Using SevenNet-0 in SevenNet 0.13.0, we will calculate the mean nearest-neighbour distance of 14 crystals that contain antimony one by one until we find one at 2.005 Å, allowing a deviation of 0.030 Å.

Before starting, here is the mean atomic mass of each candidate, which is already known.

```
candidate           mean atomic mass (u)
Sn4BiSb3O14 (R-3m)                    58
In2Cu3Sb (Amm2)                       90
AlGaSbAs (Pmm2)                       73
NiSb (NiAs type)                      90
NiSb3 (Im-3)                         106
AlIn2SbP2 (I4mm)                      73
ScFeSb2O6 (R3m)                       44
GaIn2Sb3 (P3m1)                      111
LaFe2SbO6 (R32)                       47
Al4SbAs2P (Cm)                        51
GaAgSbCl (R3m)                        84
LuSbAs (C2)                          124
Ca2SbPO6 (Fm-3m)                      33
CaSb2O6 (P-31m)                       42
```

What do earlier results for crystals that contain antimony tell us? Mostly, a higher mean atomic mass goes together with a larger mean nearest-neighbour distance, and we will let this guide the choice.

1. We begin with GaAgSbCl. Its calculated mean nearest-neighbour distance is 2.542 Å.
2. The value lies above the target. A crystal with a lower mean atomic mass is therefore next: Ca2SbPO6, whose mean atomic mass is 33 u. It gives 1.998 Å.

This is the crystal we were looking for, so the search is finished.